The task is to find which of 11 crystals that contain chlorine has a density of 3.93 g/cm³, within 0.10 g/cm³. For this, the density of one candidate after another is calculated with PBE, using VASP.

Each candidate has a known mean atomic mass, and these values are listed in the following table.

| candidate | mean atomic mass (u) |
|---|---|
| RbCl (P6_3/mmc) | 60 |
| CsPbBrCl2 (P4/mmm) | 98 |
| Na3BrCl2 (Immm) | 37 |
| AuTe2Cl (Cmcm) | 122 |
| Li6MgCl8 (Fm-3m) | 23 |
| Y4AsClO4 (P2/m) | 53 |
| CsPbCl3 (cubic perovskite) | 89 |
| Cs2Ca2Br5Cl (I4/mmm) | 78 |
| NaLiCl2O8 (Amm2) | 19 |
| K4I3Cl (Pm-3m) | 72 |
| PClF4 (P4/nmm) | 24 |

The choice of candidates can be guided by earlier results for crystals that contain chlorine. In those, the density was mostly higher when the mean atomic mass was higher.

The search is started with Na3BrCl2. Its density comes out as 2.49 g/cm³. A higher mean atomic mass should bring the value up, so K4I3Cl is chosen, with 72 u. Its result is 2.73 g/cm³. The result lies below the target. For this reason CsPbBrCl2 is taken next, as its mean atomic mass is higher (98 u). A value of 4.13 g/cm³ is obtained. If a straight line is drawn through the last two results, the target is expected at a mean atomic mass of about 94 u. The closest candidate left is CsPbCl3 (89 u), for which 3.97 g/cm³ is obtained. The target, 3.93 g/cm³, is met within the tolerance, so the search ends with this crystal after four runs.